This problem asks for the share of Si replaced by Ge that brings the lattice parameter a of PtSi2 (fluorite) to 5.8786 Å, within 0.0100 Å. Each run is a PBEsol calculation in the unnamed plane-wave code. The settings for which runs can be made are limited to 0, 37.5, 62.5, 75 and 100 %. Values between or beyond these cannot be calculated.

The search begins at 37.5 %, where the result is 5.8500 Å.

The value is too low, but the direction in which to move is not yet known. A second run is therefore made at 62.5 %, giving 5.9130 Å. The search ends without a setting that reaches 5.8786 Å within the tolerance. Between the neighbouring settings 37.5 % and 62.5 % the target is crossed, but neither result is close enough. Of the two, 37.5 % comes closest with 5.8500 Å. Interpolating linearly gives about 49 %.